# Finding the biaxial strain in the (010) plane that gives SnPb2Te2Se (Imm2) a chosen band gap

The target is a band gap of 0.529 eV for SnPb2Te2Se (Imm2), within 0.010 eV, and the variable to adjust is the biaxial strain in the (010) plane. Each run was a calculation with r2SCAN in VASP. For this part of the report, the only settings that could be modelled were -1.6, -0.8, 0, +0.8 and +1.6 %.

I started at 0 %, which gives 0.442 eV. The value is below the target, but with only one result the direction is unclear, so I tried -1.6 % next, which gives 0.322 eV. A linear estimate based on the last two runs gives about +1.16 %. The nearest available setting is +0.8 %, and there the result is 0.489 eV. A linear estimate from the last two runs puts the target at roughly +1.37 %, so the next run was at +1.6 %, the closest setting available. It gives 0.528 eV. Since this is within the tolerance, the search stopped at this point, having taken four runs.